Screening crystals of space group Pc by band gap

Among 8 crystals of space group Pc, the aim was to find one whose band gap is 1.33 eV, give or take 0.10 eV. Each candidate was calculated in turn with PBEsol, using Quantum ESPRESSO.

The table below lists each candidate together with its mean atomic mass, known beforehand.

```
candidate   mean atomic mass (u)
HfVO4                      48.90
Zn2SiSnN4                  41.70
ZnSe2C2                    49.47
Pd2TeSeS2                  80.59
MgZnSi2N4                  25.24
ZrTiO4                     33.85
NaAgI2O6                   48.07
Cs2H2SeSO8                 36.20
```

Past results for crystals of space group Pc show the mean atomic mass and band gap moving in opposite directions for the most part, with a higher mean atomic mass generally meaning a smaller band gap. That shaped the order of the search. I started with ZnSe2C2, which came out at 0.00 eV. Since the result is below the target, I picked ZrTiO4, whose mean atomic mass is lower, at 33.85 u. It came out at 2.92 eV. Going by a straight line through the last two results, the target should lie at a mean atomic mass near 42.36 u. I chose Zn2SiSnN4 (41.70 u), the closest of those not yet tried, and got 1.31 eV. This crystal fits the target, so no further candidates needed checking.